This search goes through 11 crystals that contain sulfur to find an effective electron mass of 1.27 mₑ within 0.05 mₑ. The calculations use PBEsol in GPAW, one candidate at a time. The structures were not relaxed with the method used here but with PBE. We list the minimum direct gap of the candidates in the table below. The values are taken from earlier calculations.

| candidate | structure | minimum direct gap (eV) |
|---|---|---|
| Sr2PtSO6 | I4/m | 1.6 |
| Zn2Cd2SeS3 | Pm | 0.7 |
| CdZnS2 | P3m1 | 1.1 |
| FeS2 | Pnnm | 1.1 |
| MgZn3Te2S2 | P3m1 | 0.4 |
| Mg2ZnCdS4 | I-42m | 2.1 |
| Zn3HgS4 | P3m1 | 0.7 |
| CaSO4 | Pmn2_1 | 5.8 |
| Mg3CdTe3S | Pmm2 | 1.3 |
| Zr2HfGeS8 | C222 | 0.5 |
| Rb4SeS4 | P-43m | 1.4 |

Earlier results for crystals that contain sulfur show that those with a larger minimum direct gap mostly have a larger effective electron mass. This guides the choice among the candidates. For Zr2HfGeS8, the first candidate, the effective electron mass is 0.47 mₑ. The result is below the target. A larger minimum direct gap is chosen next: Sr2PtSO6, with 1.6 eV, which gives 1.27 mₑ. This value is within the tolerance. The search ends with this crystal, after two runs.